Candidates are calculated one after another until one has a maximum zone-centre phonon frequency without LO shift of 691.9 cm⁻¹, within 30.0 cm⁻¹. The pool holds 10 crystals that contain strontium. The method is PBE in SIESTA 5.4.2. The following table lists each candidate with its mean atomic mass.

| candidate | structure | mean atomic mass (u) |
|---|---|---|
| SrO2 | I4/mmm | 39.9 |
| SrSi2 | P4_132 | 47.9 |
| Sr2HfTaO6 | P4/mmm | 63.1 |
| Sr2ZrHfO6 | I4/m | 54.1 |
| SrPtSb | P-6m2 | 134.8 |
| SrSn2PbO6 | P4/mmm | 62.8 |
| SrPd2 | cubic Laves | 100.2 |
| SrGaSnH | P3m1 | 69.3 |
| SrSi2 | I4_1/amd | 47.9 |
| SrPbO2 | P4/mmm | 81.7 |

For crystals that contain strontium, the mean atomic mass and the maximum zone-centre phonon frequency without LO shift tend to move in opposite directions. A higher mean atomic mass usually means a lower maximum zone-centre phonon frequency without LO shift. The search uses this pattern. First, SrPd2 is calculated. It gives 210.1 cm⁻¹. The value is too low. The search moves to a lower mean atomic mass. For Sr2ZrHfO6, with 54.1 u, the result is 794.2 cm⁻¹. The last two results, joined by a straight line, suggest a mean atomic mass of about 62.2 u. Among those left, SrSn2PbO6 (62.8 u) is closest, and it gives 709.0 cm⁻¹. With this result the search is complete after three runs. This crystal is the answer.